Among 11 crystals of space group R3m that contain phosphorus, we calculate the Young's modulus of one candidate at a time with PBE in the unnamed code, looking for one within 2.0 GPa of 88.4 GPa.

From previous calculations, the candidates have these values of formation energy:

| candidate | formation energy (eV/atom) |
|---|---|
| In2AsP | -0.2348 |
| Al2Ga3As4P | -0.4185 |
| In4SbAsP2 | -0.1702 |
| GaInAsP | -0.2990 |
| Al2Ga2AsP3 | -0.5014 |
| K4ZnAsP | -0.4397 |
| Al4P3N | -0.5766 |
| In5AsP4 | -0.2375 |
| Ti2InNi2P | -0.5378 |
| GaIn4P5 | -0.2585 |
| Al2AsP | -0.5554 |

Among crystals of space group R3m that contain phosphorus, a higher formation energy has mostly gone together with a lower Young's modulus in earlier results. That helps decide which candidate to try. In4SbAsP2 goes first, and its Young's modulus comes out at 61.9 GPa. That falls short of the target, which points to a lower formation energy. The choice is GaIn4P5, with a formation energy of -0.2585 eV/atom, and it comes out at 84.9 GPa. A linear estimate from the last two results points to a formation energy near -0.2719 eV/atom. Of those still untested, GaInAsP is closest at -0.2990 eV/atom, and it comes out at 87.2 GPa. That settles it: this crystal is the one we were after.